**The density across crystals that contain hafnium and a match to the target**

To find which of 10 crystals that contain hafnium has a density within 0.200 g/cm³ of 6.735 g/cm³, I calculated the candidates in turn with MACE-MPA-0, using MACE.

I already had the mean atomic mass for all of them:

\begin{tabular}{lr}
\hline
candidate & mean atomic mass (u) \\
\hline
KLaHf2O6 (P4/mmm) & 63 \\
ZrHf2GeO8 (I-42m) & 54 \\
ZrHfSe4 (P2\_1/m) & 98 \\
HfHgO3 (R-3c) & 85 \\
Hf2NiPtSi2 (P2\_1/m) & 111 \\
HfCoNiSi2 (C2/m) & 70 \\
HfTa3C2N2 (P3m1) & 97 \\
HfNbSiGeO8 (Cm) & 42 \\
Hf2TiRuO8 (C222) & 53 \\
HfSiGe2 (P3m1) & 88 \\
\hline
\end{tabular}

From what we already know about crystals that contain hafnium, a higher density usually comes with a higher mean atomic mass. That guided the next pick.

The first candidate was HfTa3C2N2. Its density is 14.095 g/cm³.

The result exceeded the target, and a candidate with a lower mean atomic mass was chosen, HfNbSiGeO8 at 42 u. This gave 5.822 g/cm³.

Following a straight line through the last two results, the target lies at a mean atomic mass of about 48 u. The nearest crystal left is Hf2TiRuO8 (53 u), and its result was 6.634 g/cm³.

So this is the crystal I was looking for, and I stopped after three runs.